The question is which of 13 films with (110) faces that contain carbon has an ionisation energy of 3.1 eV, within 0.1 eV. The ionisation energy is calculated for one candidate at a time with PBE in VASP.

Values of band gap, known for each candidate from previous calculations, are summarised in the following table.

```
candidate,crystal structure,film,band gap (eV)
YIrC2(110),Amm2,8.5 Å,0.268
GeSiC2(110),I-42d,"9.5 Å, H-capped",2.180
C(110),diamond,"8.8 Å, H-capped",2.120
SiC(110),zinc blende,"20.1 Å, H-capped",1.546
MgCO3(110),Pnma,7.0 Å,3.754
TiC(110),zinc blende,10.0 Å,0.267
SrCO3(110),Pnma,5.6 Å,3.530
NaC(110),I4_1/acd,4.8 Å,3.683
SiSnC2(110),I-42d,6.7 Å,0.520
LaB5C(110),P4mm,5.9 Å,0.280
HfC(110),zinc blende,10.7 Å,0.154
Si3GeC2(110),C222_1,13.7 Å,0.638
SnC(110),zinc blende,"9.0 Å, H-capped",1.698
```

The candidates were chosen with the help of a trend seen in earlier results for films with (110) faces that contain carbon: where the band gap is larger, the ionisation energy is mostly higher as well.

A first calculation for NaC(110) yields 4.6 eV.

With the result above the target, SiC(110) is calculated next, as its band gap of 1.546 eV is smaller. This yields 5.1 eV.

The rule of thumb is not followed by SiC(110), whose result lies further from the target. Other factors than the band gap must play a part, and the search is continued. Since the value is too high, a smaller band gap is looked for. TiC(110) (0.267 eV) is chosen and gives 3.6 eV.

Since the value is too high, a smaller band gap is looked for. HfC(110) (0.154 eV) is chosen and gives 3.2 eV.

This crystal is therefore the one that was sought, and the search ends after four runs.